**Which of the crystals of space group Cm reaches a chosen band gap**

The task is to find, among 10 crystals of space group Cm, a crystal with a band gap of 0.5 eV within 0.1 eV. We use AM05 in Quantum ESPRESSO and treat the candidates one by one. The geometries rest on PBE, with which we relax each crystal before the calculations reported here. For every candidate the mean atomic mass is already known. The table gives it.

```json
[
  {"candidate": "Bi2SeC", "mean atomic mass (u)": 127.24},
  {"candidate": "CoNi2RuSi8", "mean atomic mass (u)": 41.84},
  {"candidate": "Al4As3P", "mean atomic mass (u)": 45.46},
  {"candidate": "In4As3P", "mean atomic mass (u)": 89.38},
  {"candidate": "Si5Ge6Sn", "mean atomic mass (u)": 57.91},
  {"candidate": "Bi2TeC", "mean atomic mass (u)": 139.39},
  {"candidate": "Ga4As3P", "mean atomic mass (u)": 66.83},
  {"candidate": "Sc2GaInO6", "mean atomic mass (u)": 37.04},
  {"candidate": "Al2GaInO6", "mean atomic mass (u)": 33.45},
  {"candidate": "Bi2CS", "mean atomic mass (u)": 115.51}
]
```

The choice of the next candidate follows a trend seen in earlier results for crystals of space group Cm: a higher mean atomic mass mostly comes with a smaller band gap.

For Al4As3P, our first candidate, the calculation yields 1.4 eV. Too high a value calls for a higher mean atomic mass. With 89.38 u, In4As3P fits, and its calculation yields 0.0 eV. Drawing a straight line through the two latest results, we expect the target at a mean atomic mass of roughly 73.69 u. Ga4As3P, with 66.83 u, lies nearest among the rest. It yields 0.4 eV. The result meets the target of 0.5 eV, so this crystal is the one sought.